## Screening crystals that contain tungsten for a target mean nearest-neighbour distance

The goal is a crystal with a mean nearest-neighbour distance of 2.334 Å, within 0.030 Å, from a pool of 13 crystals that contain tungsten. Calculations with SevenNet-0, run in SevenNet 0.13.0, check the candidates one by one. What is known in advance is the mean atomic mass of each candidate, given in the following table.

| candidate | structure | mean atomic mass (u) |
|---|---|---|
| Hf4WC5 | R-3m | 95.8 |
| WS3 | P6/mmm | 70.0 |
| WSnO5 | Pm | 54.6 |
| Zr2HfWSi4 | Pm | 82.1 |
| TaWMo2N2 | P2_1/m | 97.5 |
| WC | rock salt | 97.9 |
| NbW | CsCl type | 138.4 |
| W2GeSnO10 | Pm | 51.4 |
| WMo2N3 | P-6m2 | 69.6 |
| TaWN2 | Imm2 | 98.2 |
| Ta2Nb2WMoP6 | Amm2 | 84.4 |
| Sr2WTeO8 | I-4 | 51.2 |
| NbW4Mo2 | Cm | 145.7 |

The search is guided by earlier results for crystals that contain tungsten, in which a higher mean atomic mass usually came with a larger mean nearest-neighbour distance. The search starts with Zr2HfWSi4, whose mean nearest-neighbour distance turns out to be 2.583 Å. The result is too high. Aiming lower, we pick a candidate with a lower mean atomic mass, namely WSnO5 with 54.6 u, and obtain 1.929 Å. The last two results, taken along a straight line, suggest a mean atomic mass of about 71.6 u. Among the remaining candidates, WS3 with 70.0 u lies closest. Its result is 2.340 Å. This is the crystal the search was looking for, found after three runs.